Screening crystals that contain titanium for a target mean nearest-neighbour distance

We search 12 crystals that contain titanium for a mean nearest-neighbour distance of 2.39 Å. The tolerance is 0.03 Å. Candidates are calculated one after the other with r2SCAN+rVV10 in VASP. The table lists the mean atomic mass of each candidate, which is already known.

| candidate | mean atomic mass (u) |
|---|---|
| TiCu4Ag (F-43m) | 68.32 |
| Zr2HfTiSi4 (Pmm2) | 65.14 |
| TiCoSi (half-Heusler) | 44.96 |
| TiMo3 (Fm-3m) | 83.93 |
| TiNiGe (half-Heusler) | 59.73 |
| TiNbRu2 (Heusler) | 85.73 |
| TiPtGe (half-Heusler) | 105.19 |
| TiCo (WC type) | 53.40 |
| MgTiGe2O5 (P3m1) | 33.05 |
| TiTe2 (CdI2 type) | 101.02 |
| TiPdGe (half-Heusler) | 75.64 |
| Hf2Ti3O10 (R-3m) | 44.04 |

In earlier results for crystals that contain titanium, a larger mean nearest-neighbour distance mostly comes with a higher mean atomic mass. Candidates are chosen with this in mind.

We start with TiCo. It gives 2.49 Å. Since the value is too high, we try TiCoSi. Its mean atomic mass of 44.96 u is lower. The result is 2.39 Å. This crystal matches the target of 2.39 Å. No further candidates are needed.